At which thickness of a film with (110) faces does the mean nearest-neighbour distance of TiPtSi (half-Heusler) reach 2.4663 Å, within 0.0020 Å? This is answered here by calculations with PET-MAD-S 1.6 in UPET. For reference, the available settings are 4.2, 6.3, 8.3 and 10.4 Å, and no others.

Starting at 4.2 Å, the calculation gives 2.4386 Å.

Since the first run already used the outermost setting and fell short, only one side of the range is left to try. With 6.3 Å, the value comes out at 2.4662 Å. With this, the target of 2.4663 Å is reached within the tolerance, and no further runs are needed.